## Finding the strain along a shortest lattice vector under uniaxial stress at which Mo2SeS3 (single layer) reaches a target mean nearest-neighbour distance

The exercise asked at which strain along a shortest lattice vector under uniaxial stress the mean nearest-neighbour distance of Mo2SeS3 (single layer) reached 2.3975 Å, within 0.0009 Å. Calculations with Stillinger-Weber in LAMMPS 22 Jul 2025 were used to answer it. Only -2.4, -1.2, 0, +1.2 and +2.4 % were open to calculation, so the answer had to be chosen from among these values.

At +2.4 %, the first calculation gave 2.4106 Å. At this stage the value was too high. It is known that stretching a crystal usually moves its atoms apart. The search therefore continued with 0 %, and the result was 2.4035 Å. A straight line through the last two runs reached the target at about -2.0 %. The nearest available setting was -2.4 %, which gave 2.3948 Å. According to a straight line through the two latest points, the target lay near -1.7 %. A run at -1.2 %, as close to this as possible, gave 2.3995 Å. No setting met the target. The results for -2.4 % and -1.2 %, two neighbouring settings, bracketed 2.3975 Å, but both lay outside the tolerance. The nearest was -1.2 % at 2.3995 Å, and linear interpolation between them put the target at roughly -1.7 %.